Which of 11 crystals of four elements has a mean nearest-neighbour distance of 3.05 Å, within 0.02 Å? The mean nearest-neighbour distance is calculated with r2SCAN in GPAW 26.7.0, one candidate at a time. Each candidate comes with a known mean atomic mass:

```
candidate   structure  mean atomic mass (u)
Ta8NbWC10        P2/m                  92.2
Ba2TaPO6       P4/mmm                  58.3
RbKMg2F6        Fm-3m                  28.7
Na2LiTlF6       Fm-3m                  37.1
PdPtSiGe       P2_1/m                 100.6
Cs2CdPbBr6     P4/mmm                 106.5
HfVMo2N4         Pmm2                  59.7
YScAlN3          P3m1                  33.8
BaSrZr2O6      P4/mmm                  50.3
Al2CuAgTe4       Aem2                  92.0
Ge4TeSe2S      P4/mmm                  76.0
```

Within crystals of four elements, mean atomic mass and mean nearest-neighbour distance mostly rise together in earlier results, with a higher mean atomic mass giving a larger mean nearest-neighbour distance. This guides which candidate comes next. The first calculation, for HfVMo2N4, gives 2.12 Å. The value falls short, so the next candidate has a higher mean atomic mass: Cs2CdPbBr6 (106.5 u), giving 3.04 Å. It is therefore the crystal that was sought, and no further candidates need checking.